A numerical search through sheets that contain lead for a wanted electron affinity

Using the unnamed code with r2SCAN, I determine which of 9 sheets that contain lead has an electron affinity of 1.676 eV, to within 0.070 eV, by calculating one candidate after another. Earlier calculations give the following mean nearest-neighbour distance for the candidates.

```
candidate      mean nearest-neighbour distance (Å)
PbBr2                                        3.057
PbSO3                                        1.689
PbCl2                                        2.920
PbI2                                         3.256
Pb3Bi5SbTe12                                 3.115
GePbS2                                       2.492
PbSb2Te4                                     3.095
Pb3Bi2Sb4Te12                                3.091
PbS                                          2.659
```

Earlier results for sheets that contain lead show that those with a larger mean nearest-neighbour distance mostly have a larger electron affinity. I use this to guide the choice of the next candidate.

I begin with PbCl2 and obtain an electron affinity of 4.108 eV.

With the result above the target, I go to a smaller mean nearest-neighbour distance and calculate PbSO3 (1.689 Å). It gives 1.697 eV.

The result is close enough to 1.676 eV, so this crystal is my answer.